Using rev-vdW-DF2 in CP2K, we search for the number of layers at which MoSe2 (R3m) has a minimum direct gap of 1.487 eV, to within 0.010 eV. Structural relaxation had been carried out with PBE+D3(BJ) before the present calculations. Calculations are available only at 1, 2, 3 and 4 layers.

At 3 layers, the first calculation yields 1.420 eV.

The result lies below the target. To establish the direction, a second run at 2 layers is needed, and it gives 1.493 eV.

This result lies within the tolerance, which ends the search after two runs.